Which of 9 crystals of the CsCl type has a volume per atom of 16.8 Å³, within 0.5 Å³? To find out, we calculate the volume per atom of one candidate after another with PET-OMat-S in UPET 0.3.1. The mean atomic mass of each candidate is already known and is listed in the following table.

| candidate | mean atomic mass (u) |
|---|---|
| VCo | 54.94 |
| CoB | 34.87 |
| TaW | 182.39 |
| EuCu | 107.75 |
| LaMg | 81.61 |
| ScRh | 73.93 |
| TiBe | 28.44 |
| ZnFe | 60.61 |
| TiNi | 53.28 |

Since earlier results for crystals of the CsCl type show that a higher mean atomic mass mostly goes with a larger volume per atom, the mean atomic mass serves as a guide in this search. We start with EuCu, which gives 24.1 Å³. The result lies above the target. We therefore move to a lower mean atomic mass and calculate ZnFe (60.61 u), which yields 12.7 Å³. Following a straight line through the last two results, the target should lie near a mean atomic mass of 77.56 u. The closest remaining candidate, ScRh at 73.93 u, gives 16.9 Å³. This crystal therefore meets the requirement, which completes the search.